Sought: the strain along [0001] under uniaxial stress at which the volume per atom of CdSnSb2 (P3m1) reaches 34.45 Å³, within 0.03 Å³. This is answered by calculations with PBEsol in Quantum ESPRESSO. Runs are restricted to the settings 0, +1, +2 and +3 %.

First, 0 % is tried, giving 34.18 Å³. So far the result is too low. It is known that stretching a crystal usually gives it more volume. The next setting was therefore +1 %, which gave 34.34 Å³. A straight line through the two latest results meets the target at about +1.7 %. The setting +2 % is taken as nearest and gives 34.51 Å³. No setting meets the target. The results for the neighbouring settings +1 % and +2 % bracket 34.45 Å³, yet both fall outside the tolerance. +2 % comes closest, at 34.51 Å³. A straight line between the two results reaches the target near +1.6 %.